We search 14 crystals that contain palladium for a net spin moment per atom of 0.5 μB within 0.1 μB, calculating each candidate separately with AM05 in VASP.

Earlier calculations give the density of states near the Fermi level of each candidate, listed below.

```
candidate            DOS within 0.2 eV of the Fermi level (states/eV per atom)
MnPd (P4/mmm)                                                              0.5
CoPd (P4/mmm)                                                              1.3
Mn2Pd5Pt (P4/mmm)                                                          1.0
CoPd (WC type)                                                             1.0
MnNiPdPt (Pmmm)                                                            1.0
FeNi5PdRe (P4/mmm)                                                         1.4
CoNi2Pd (F-43m)                                                            1.5
CoPd (CsCl type)                                                           1.7
NiPd (WC type)                                                             1.9
FeCoNi5Pd (P4/mmm)                                                         1.3
MnFe2PdPt2 (P4/mmm)                                                        0.7
CoPdGe (P4/nmm)                                                            1.0
Co5Pd (P-6m2)                                                              0.9
FeCo2Pd3 (Pmm2)                                                            1.0
```

Among crystals that contain palladium, a higher density of states near the Fermi level mostly goes with a smaller net spin moment per atom, according to earlier results. The search uses this to pick candidates.

1. The search begins with FeCoNi5Pd, which gives 1.0 μB.
2. To bring the value down, the next candidate is CoPd (CsCl type), with a higher density of states near the Fermi level of 1.7 states/eV per atom. It gives 1.1 μB.
3. With CoPd (CsCl type), the value moves away from the target, which shows that the density of states near the Fermi level is not the only factor at work. To bring the value down, the next candidate is NiPd, with a higher density of states near the Fermi level of 1.9 states/eV per atom. It gives 0.5 μB.

With this result inside the tolerance, the search is complete.